We search for the shear strain ε_xy at which the shortest interatomic distance of TiPt3 (Cu3Au type) reaches 2.782 Å within 0.003 Å, computing each run with PBE in the unnamed code. Runs are possible only at 0, +0.33, +0.67, +1, +1.33, +1.67 and +2 %, and the search therefore stays within this set.

We begin with a run at +1 %. It gives 2.764 Å.

We are below the target and do not yet know the direction, so we probe +0.67 %. The result is 2.773 Å.

The last two runs define a line that meets the target at roughly +0.34 %. We take the nearest setting, +0.33 %, and get 2.783 Å.

This is close enough to the target of 2.782 Å, and the protocol ends after three runs.